# Finding the share of Ge replaced by Si that gives Ge2AsP (single layer) a chosen lattice parameter a

At what share of Ge replaced by Si does the lattice parameter a of Ge2AsP (single layer) reach 3.62 Å, within 0.01 Å? We answer this with calculations using PET-OMAD-S in UPET 0.3.1. Only the following settings are available for runs: 0, 33.3, 66.7, 83.3 and 100 %.

The first run, at 0 %, gives 3.68 Å. The result at the extreme setting exceeds the target, which leaves settings on a single side. Of these, 66.7 % is the next to run, and it returns 3.62 Å. We have reached the target of 3.62 Å within the tolerance, which ends the search.